I search 10 zirconium-doped crystals for a gap between filled and empty levels of 0.82 eV, within 0.10 eV, calculating each candidate in turn with HSE06 in the unnamed code. Earlier calculations provide the distance to the site's neighbours for all candidates, as follows.

| candidate | crystal structure | defect | mean distance to neighbours (Å) |
|---|---|---|---|
| In5AgSe4S4 | P-42m | Zr-doped, cell of 28 atoms | 2.49 |
| BaLaAlS4 | P2_1/m | Zr-doped, cell of 28 atoms | 2.70 |
| In4CuAg3Te8 | P-4 | Zr-doped, cell of 32 atoms | 2.82 |
| Hf2CN4 | P-3m1 | Zr-doped, cell of 28 atoms | 2.11 |
| Ca2VO3 | C2/m | Zr-doped, cell of 48 atoms | 2.29 |
| MgTi2O5 | Cmcm | Zr-doped, cell of 48 atoms | 2.07 |
| TiS2 | I4_1/amd | Zr-doped, cell of 24 atoms | 2.54 |
| BaTiS4 | C2/c | Zr-doped, cell of 48 atoms | 2.57 |
| Cu2ZnSnSe4 | I-42m | Zr-doped, cell of 40 atoms | 2.55 |
| HfNb3O6 | R-3 | Zr-doped, cell of 40 atoms | 2.10 |

For zirconium-doped crystals, earlier results link a larger distance to the site's neighbours to a lower value of gap between filled and empty levels in most cases. I pick candidates with this in mind.

The first candidate is Zr-doped In4CuAg3Te8, with a gap between filled and empty levels of 0.46 eV. Too low, so I move to a smaller distance to the site's neighbours and pick Zr-doped BaLaAlS4 (2.70 Å). The result is 0.83 eV. With this crystal the search is complete after two runs.